### Search for a specific density among crystals of four elements

The aim was to find, among 9 crystals of four elements, a crystal whose density is 9.1 g/cm³ to within 0.2 g/cm³. Each candidate was calculated separately using PET-MAD-S 1.6 in UPET 0.3.1. Each candidate's mean atomic mass, which was available beforehand, is given below.

| candidate | structure | mean atomic mass (u) |
|---|---|---|
| Hg3PbTe2Se2 | R3m | 152.76 |
| Cd6Te2SeS3 | P3m1 | 92.07 |
| Na3BiSbCl9 | P3m1 | 51.34 |
| Ge2BiSbTe5 | Cm | 123.78 |
| Ge3SnTe2Se2 | Pmmm | 93.72 |
| Ta3NbAs4P4 | Cm | 88.28 |
| Mg2Zn2Se3S | P3m1 | 56.04 |
| Cd6TeSeS4 | Cm | 84.11 |
| ScInAu2S4 | P222_1 | 85.24 |

As a guide, earlier results for crystals of four elements suggest that a higher mean atomic mass usually goes with a higher density, and candidates are chosen on that basis.

For the first candidate, Na3BiSbCl9, the density comes out as 2.5 g/cm³. Since the result is below the target, I chose a crystal with a higher mean atomic mass, namely Hg3PbTe2Se2 (152.76 u), which gave 9.2 g/cm³. This is the crystal in question, and the search ends after two runs.